Using PBEsol in SIESTA, we look for the biaxial strain in the (001) plane that brings the minimum direct gap of Zr2HfTiO8 (P-42m) to 3.29 eV, with a tolerance of 0.01 eV. All calculations start from crystal structures relaxed with PBE. The available settings are limited to -1.5, -0.75, 0, +0.75 and +1.5 %.

Starting at 0 %, the result is 3.31 eV. Since the value is too high and one run shows no direction, we add a run at +1.5 %. It comes out at 3.26 eV.

A linear estimate from the last two runs points to about +0.60 %. The nearest setting we can use is +0.75 %, and it gives 3.29 eV. The result is close enough to the target, so we are done after three runs.